**Locating the biaxial strain in the (10-10) plane at which AlGaO3 (R3c) reaches a target minimum direct gap**

Using PBEsol in Quantum ESPRESSO 7.5, we look for the biaxial strain in the (10-10) plane at which the minimum direct gap of AlGaO3 (R3c) equals 4.151 eV to within 0.020 eV. Keep in mind that calculations can be run only at -1.5, -0.75, 0, +0.75 and +1.5 %, so the answer has to be one of these settings.

The search begins at +1.5 %, with a result of 3.755 eV. Since the first run, at the very edge of the range, fell short of the target, the search could only move one way. The run at 0 % followed and returned 4.003 eV. Following a straight line through the last two runs leads to roughly -0.90 %. The closest available setting, -0.75 %, yields 4.088 eV. A linear estimate from the last two runs puts the target near -1.31 %. We run at -1.5 %, the closest setting available, and get 4.163 eV. Since this is within the tolerance, we stop here.